**Finding the strain along [0001] under uniaxial stress that gives GeSn (wurtzite) a target uniaxial stress**

The aim of this search is to find the strain along [0001] under uniaxial stress at which the uniaxial stress of GeSn (wurtzite) reaches 1.10 GPa, within 0.20 GPa. Each run is a PW91 calculation in GPAW 26.7.0. Calculations are possible at -2.4, -1.2, +1.2 and +2.4 %. Settings in between these values are not covered.

The first run, at -1.2 %, gives -1.20 GPa. Because more stretching needs more tensile stress, and the value so far is too low, the workflow moves to +2.4 %. This run gives 2.24 GPa.

The last two results define a straight line that reaches the target at about +1.2 %. Since the closest setting available is +1.2 %, the next run uses it and gives 1.15 GPa. The search is complete after three runs, because this value is within the tolerance.